Which of 12 crystals that contain aluminium has a minimum optical phonon frequency of 109.80 cm⁻¹, give or take 5.00 cm⁻¹? To answer this, we calculate the minimum optical phonon frequency of one candidate after another, using rev-vdW-DF2 in CP2K 2026.2.

From earlier calculations we know the bulk modulus of each candidate, and these values are collected in the table that follows.

\begin{tabular}{lrr}
\hline
candidate & structure & bulk modulus (GPa) \\
\hline
Al3AsP2 & I-4m2 & 78 \\
Al5As3P2 & R3m & 73 \\
YAl2InN4 & P-42m & 147 \\
Al2TeSe & R3m & 29 \\
YAlN2 & R-3m & 186 \\
Al2TeC & R3m & 65 \\
AlGaSbAs & R3m & 53 \\
Li2AlAg & F-43m & 50 \\
Al3SbAs2 & Imm2 & 60 \\
TiAlC2 & P4/mmm & 217 \\
Al3Rh & Cu3Au type & 136 \\
SrAl2Te4 & I422 & 29 \\
\hline
\end{tabular}

For crystals that contain aluminium, earlier results suggest that a higher bulk modulus mostly goes with a higher minimum optical phonon frequency. This trend helps us decide which candidate to try next.

We begin the search with Al5As3P2, obtaining a minimum optical phonon frequency of 55.44 cm⁻¹. Too low. A crystal with a higher bulk modulus should bring us closer, so we try Al3Rh with 136 GPa, which gives 118.60 cm⁻¹. Because the value is above the target, we look for a lower bulk modulus and take Al3AsP2 (78 GPa). Its result is 105.67 cm⁻¹. That makes this crystal the one sought, and no further candidates need to be checked.